**Setting the maximum zone-centre vibration frequency of CaS (rock salt) by variation of share of S replaced by Se**

This entry records a search for the share of S replaced by Se at which CaS (rock salt) has a maximum zone-centre vibration frequency of 236.62 cm⁻¹, to within 3.00 cm⁻¹. All runs use PET-OMAD-S in UPET. Calculations could be carried out only at the following settings: 0, 25, 50, 75 and 100 %.

The series began at 0 %, with a result of 247.92 cm⁻¹. Because the first run was made at the extreme setting and its result was too high, the search can proceed in one direction only. The run at 50 % followed and gave 220.81 cm⁻¹. A linear estimate from the last two results places the target near 21 %. The run at 25 %, the closest setting available, gave 234.87 cm⁻¹. The result agrees with the target of 236.62 cm⁻¹ within the tolerance, so no further runs are needed. The search took three runs.

A complete record of the runs, arranged in the order in which they were performed, is given below.

| share replaced (%) | max. vibration at Γ (cm⁻¹) |
|---|---|
| 0 | 247.92 |
| 50 | 220.81 |
| 25 | 234.87 |